## Control of film height in HfTeSe (single layer) by biaxial strain in its plane

At what biaxial strain in its plane does the film height of HfTeSe (single layer) reach 3.146 Å, within 0.009 Å? Calculations with SevenNet-0 in SevenNet are used to answer this. The available settings are limited to 0, +1.2, +2.4 and +4.8 %.

We start at +2.4 %, which gives 3.236 Å. The result is too high. With only one point the direction is unknown, so the next run is at 0 %, giving 3.328 Å. A straight line through the two latest runs meets the target at roughly +4.7 %. The next run is therefore at +4.8 %, the nearest available setting, giving 3.140 Å. With this result inside the tolerance, the search is complete after three runs.